Pd (fcc): longitudinal speed of sound as a function of pressure

For Pd (fcc), the pressure was sought at which the longitudinal speed of sound equalled 5.152 km/s to within 0.020 km/s. The longitudinal speed of sound was calculated with PBEsol using Quantum ESPRESSO. No settings other than 0, 2, 4, 6 and 8 GPa could be used for the runs.

The first run, at 4 GPa, gave 4.971 km/s. The result fell short of the target. With only one run, the direction of change was not yet known, so a further run was made at 8 GPa, which gave 5.146 km/s. The value was within the tolerance, so the search concluded after two runs.